Among 15 crystals of space group R3, we look for one with a minimum direct gap of 0.95 eV within 0.10 eV, calculating the minimum direct gap with LDA in CP2K for one candidate at a time. The crystal structures come from an earlier relaxation with PBE.

The table below lists the known mean atomic mass of every candidate.

| candidate | mean atomic mass (u) |
|---|---|
| ScGaBi2O6 | 62.9 |
| Al3GaO6 | 24.7 |
| AlIn3O6 | 46.7 |
| ScAlBi2O6 | 58.6 |
| Cd2GeSnO6 | 51.2 |
| AlGa3O6 | 33.2 |
| Y2ScAlO6 | 34.6 |
| Sc2GaInO6 | 37.0 |
| ZnCdSn2O6 | 51.1 |
| ZnCd5Se6 | 91.8 |
| ScAlGaInO6 | 35.2 |
| ScAl3O6 | 22.2 |
| ScIn3O6 | 48.5 |
| LaSc2AlO6 | 35.2 |
| AlGaIn2O6 | 42.2 |

Earlier results establish a rule that holds for crystals of space group R3: as the mean atomic mass rises, the minimum direct gap mostly falls. This rule steers the search.

The first candidate is AlGaIn2O6, and its minimum direct gap comes out as 1.93 eV. Since the result is too high, the next candidate has a higher mean atomic mass. We choose Cd2GeSnO6 (51.2 u) and obtain 1.00 eV. This crystal meets the target of 0.95 eV, and the search stops.